Calculations with GLLB-SC in GPAW 26.7.0 search 10 crystals of space group R3m for a minimum direct gap of 8.1 eV, within 0.2 eV, one candidate at a time. A prior relaxation with PBE supplies the crystal structures for these calculations.

For every candidate, the mean atomic mass is available beforehand and appears in the table below.

| candidate | mean atomic mass (u) |
|---|---|
| SrZrO3 | 45.4 |
| GeSnTe2 | 111.6 |
| RbClO3 | 33.8 |
| BaSrTi2O6 | 41.7 |
| GeSnSe2 | 87.3 |
| AlBAs2 | 46.9 |
| GeSnS2 | 63.9 |
| SrCaTeS | 71.8 |
| Ga2AsP | 61.3 |
| ZnHgS2 | 82.5 |

Among crystals of space group R3m, a higher mean atomic mass mostly goes with a smaller minimum direct gap, as earlier results show. The search uses this to pick candidates.

1. For the first candidate, AlBAs2, the calculation gives 0.8 eV.
2. Too low, so we pick a crystal with a lower mean atomic mass. The choice is RbClO3, at 33.8 u, which gives 8.1 eV.

This crystal fits the target of 8.1 eV, and the search concludes after two runs in total.